The question considered here is which of 8 crystals of space group P-43m reaches a minimum direct gap of 3.52 eV to within 0.08 eV. Calculations in PySCF with HSE06 address it, candidate by candidate. Prior to these calculations, the crystal structures were relaxed with PBEsol. The following table lists the known mean atomic mass of each candidate.

| candidate | mean atomic mass (u) |
|---|---|
| NbCu3S4 | 51.5 |
| H4BrN | 16.3 |
| VCu3Se4 | 69.7 |
| NbCu3Se4 | 74.9 |
| Au4BrN | 147.0 |
| Ga4SbAs3 | 78.2 |
| Cd4TeS3 | 84.2 |
| Ga3AlN4 | 36.5 |

As earlier results for crystals of space group P-43m show, those with a higher mean atomic mass mostly have a smaller minimum direct gap, and this relationship informs the order in which candidates are examined.

Starting with VCu3Se4, the calculated minimum direct gap is 2.17 eV. The result is below the target, which points to a crystal with a lower mean atomic mass. For Ga3AlN4, with a mean atomic mass of 36.5 u, the value obtained is 3.53 eV. With this result, the crystal sought has been found, the target of 3.52 eV having been met after two runs.